Among 10 crystals of four elements, one with a bulk modulus of 163.50 GPa within 6.00 GPa is sought. Candidates are calculated one after the other with PET-OMat-S using UPET 0.3.1.

For each candidate, the mean nearest-neighbour distance has been determined in previous calculations, as summarised in the table below.

<table>
<tr><th>candidate</th><th>structure</th><th>mean nearest-neighbour distance (Å)</th></tr>
<tr><td>AlCoCuIr</td><td>F-43m</td><td>2.542</td></tr>
<tr><td>Si6Ge7Sn2C</td><td>P3m1</td><td>2.366</td></tr>
<tr><td>MgZn2CdS4</td><td>Amm2</td><td>2.407</td></tr>
<tr><td>Sr4H4Br3Cl</td><td>I4mm</td><td>2.735</td></tr>
<tr><td>Al2B2PN3</td><td>P3m1</td><td>1.714</td></tr>
<tr><td>Cd5Hg3SeS7</td><td>R3m</td><td>2.585</td></tr>
<tr><td>Sc6TlSnB2</td><td>Fm-3m</td><td>2.529</td></tr>
<tr><td>Mg3HgTe2Se2</td><td>Pmmm</td><td>2.856</td></tr>
<tr><td>Cd5HgTeSe5</td><td>P3m1</td><td>2.706</td></tr>
<tr><td>Zn4TeSe2S</td><td>P1</td><td>2.449</td></tr>
</table>

In selecting candidates, use is made of the observation, based on earlier results for crystals of four elements, that a larger mean nearest-neighbour distance is mostly associated with a lower bulk modulus.

For AlCoCuIr, the first crystal considered, the bulk modulus comes out as 188.15 GPa. The result is above the target, which points to a crystal with a larger mean nearest-neighbour distance. For Cd5HgTeSe5, with a mean nearest-neighbour distance of 2.706 Å, the value obtained is 41.34 GPa. Linear estimation from the two latest results indicates a mean nearest-neighbour distance of about 2.570 Å. Of those remaining, Cd5Hg3SeS7 (2.585 Å) is the nearest, and it gives 50.21 GPa. The search ends here without success. On the basis of the results so far and the rule that directed the search, the wanted crystal would have a mean nearest-neighbour distance between 2.542 Å and 2.585 Å. Among the candidates not yet tried, none lies in this interval. The closest value reached was AlCoCuIr's, 188.15 GPa.